### Screening crystals that contain palladium by basal-plane phonon-limited resistivity at 300 K

Among 8 crystals that contain palladium, we want one whose basal-plane phonon-limited resistivity at 300 K is 20.6 μΩ cm, within 1.0 μΩ cm. The basal-plane phonon-limited resistivity at 300 K comes from PBEsol calculations in the unnamed plane-wave code, one crystal at a time.

We already know the Drude plasma energy of every candidate from earlier calculations:

| candidate | structure | Drude plasma energy (eV) |
|---|---|---|
| PdPt3 | I4/mmm | 6.95 |
| PdSb | NiAs type | 6.77 |
| Au3Pd | I4/mmm | 7.19 |
| Pd5Mo | P-62m | 3.11 |
| SrPd2Ge2 | I4/mmm | 5.42 |
| InAuPd2 | P3m1 | 5.48 |
| Ni2Pd2SiGe | P4mm | 3.47 |
| PdPtGe | I-4m2 | 6.78 |

We use a trend from earlier results. In crystals that contain palladium, a higher Drude plasma energy usually comes with a lower basal-plane phonon-limited resistivity at 300 K.

We start with PdPt3. Its basal-plane phonon-limited resistivity at 300 K comes out as 10.1 μΩ cm. The value is below the target. So the next crystal should have a lower Drude plasma energy. InAuPd2 has 5.48 eV, and it gives 10.7 μΩ cm. Too low. We move to a lower Drude plasma energy and choose Ni2Pd2SiGe, whose Drude plasma energy is 3.47 eV. The result is 10.8 μΩ cm. This falls short. We try Pd5Mo, with a lower Drude plasma energy of 3.11 eV. It gives 45.2 μΩ cm. The target was 20.6 μΩ cm. Based on the results and the rule behind the search, the Drude plasma energy of the wanted crystal should lie between 3.11 eV and 3.47 eV. No candidate left to try has a Drude plasma energy there. The nearest value came from Ni2Pd2SiGe: 10.8 μΩ cm.